The target is a mean nearest-neighbour distance of 1.99 Å, within 0.04 Å, among 16 crystals that contain zirconium. Calculations with r2SCAN in the unnamed code were done for one candidate at a time.

The mean atomic mass was already available for all the candidates and is listed below.

| candidate | structure | mean atomic mass (u) |
|---|---|---|
| Zr2TiPb3O9 | Amm2 | 66.39 |
| ZrCo2 | cubic Laves | 69.70 |
| ZrTi3O8 | P2/m | 30.23 |
| Zr4Ti4ZnAg3 | I4mm | 78.78 |
| Zr3TiO8 | Pmmm | 37.46 |
| Zr5Se4 | I4/m | 85.78 |
| ZrNi4Sn | F-43m | 74.12 |
| Zr2AlSb3 | P-4m2 | 95.79 |
| Zr3C2N | I4/mmm | 51.95 |
| ZrRuAs | P-62m | 89.07 |
| ZrNbMo2Si8 | Amm2 | 50.06 |
| ZrGa2 | Cmcm | 76.89 |
| ZrTiSn2O6 | R3m | 47.25 |
| ZrHfTi2Si3Ge | Pm | 65.29 |
| Ba4ZrHf2TiO12 | I4/mmm | 61.87 |
| CaZrAg2Pb2 | P-62m | 126.91 |

Previous results indicate that, for crystals that contain zirconium, those with a higher mean atomic mass tend to have a larger mean nearest-neighbour distance as well. I used this to select the candidates.

1. The search started with ZrCo2, giving a mean nearest-neighbour distance of 2.56 Å.
2. The value is above the target, so the next candidate has a lower mean atomic mass. This is ZrTi3O8 (30.23 u), which gives 1.97 Å.

This is close enough to 1.99 Å to meet the tolerance, so this crystal is the one that was wanted.